# Search over biaxial strain in the (001) plane for a target lattice thermal conductivity at 300 K in GeO2 (rutile)

Which biaxial strain in the (001) plane gives GeO2 (rutile) a lattice thermal conductivity at 300 K of 43.7 W/(m K), within 0.8 W/(m K)? Runs with PBEsol in Quantum ESPRESSO 7.5 are used to find it. Runs are available only at -1.2, 0, +1.2 and +2.4 %.

Starting at 0 %, the calculation gives 39.9 W/(m K). The result is too low. To learn the direction, a second run is made at -1.2 %. It gives 44.0 W/(m K). This is within the tolerance of the target, so the search stops.